**Determining the strain along [001] under uniaxial stress needed for a given density of YScInN3 (Imm2)**

Our question concerns YScInN3 (Imm2): for which strain along [001] under uniaxial stress is its density equal to 6.102 g/cm³, within a tolerance of 0.005 g/cm³? We answer it by calculation, using UPET with PET-OMat-S. The available settings are limited to -1.5, -0.75, 0, +0.75 and +1.5 %, and the answer must be sought among these.

To begin with, we try -1.5 %, and the result is 6.177 g/cm³. The current value is too high. From physics we expect the following: stretching a crystal usually lowers its density. Following this, we continue with -0.75 % and obtain 6.151 g/cm³.

A linear estimate from the last two runs places the target near +0.66 %. The closest setting we can use is +0.75 %, and there the result is 6.101 g/cm³. With this result the target is met within the tolerance. In total the search required three runs.

For reference, every run from the preceding steps is collected in the following table, in the order of execution.

```
strain (%)  density (g/cm³)
-1.5                  6.177
-0.75                 6.151
0.75                  6.101
```